This section describes a search for the strain along [11-20] under uniaxial stress that brings the volume per atom of AlGaIn4N6 (P3m1) to 13.664 Å³, within a tolerance of 0.008 Å³. All runs used LDA in VASP 6.6.1. The setting can take only the values -1, 0, +1 and +2 %, and no other values were available for the calculations.

At 0 %, the first calculation yields 13.608 Å³. Our value is too low. We know that stretching a crystal usually gives it more volume, so the next setting to try is +1 %, and it yields 13.664 Å³. That result lies within the tolerance, so the search stops after two runs.